### Finding the biaxial strain in the (0001) plane that gives ZrCo6SiGe5 (P6mm) the strain normal to the plane we want

Our goal here is a strain normal to the plane of 1.69 % for ZrCo6SiGe5 (P6mm), within 0.20 %. We vary the biaxial strain in the (0001) plane and calculate each setting with PBEsol in VASP. Here the calculations cover -3, -1.5, +1.5 and +3 % and no other settings.

We start at +3 % and get -1.53 %. Right now we are too low. Here the physics helps: a crystal that is stretched in a plane usually gets thinner across it. That points us to +1.5 %, which gives -0.78 %. A straight line through our last two results says about -3.4 %. We pick -3 %, the setting nearest to it, and get 1.62 %. Close enough: the result sits within the tolerance, so the search ends here.